For Rb2SrSnIBr5 (Pmmm), the lattice parameter b should reach 6.05 Å, within 0.01 Å. The task is to find the pressure at which this happens. Each run is a PBEsol calculation in GPAW 26.7.0. Runs are possible only at the following settings: 0, 0.5, 1 and 2 GPa.

The search begins at 0 GPa. Here the result is 6.11 Å. So far the result is too high. Since pressure usually shortens the lattice parameters, the next setting should be 1 GPa. The run with 1 GPa gives 6.01 Å. Following a straight line through the last two points, the target lies near 0.60 GPa. The next run is therefore at 0.5 GPa. It gives 6.05 Å. This is within the tolerance. The search is complete.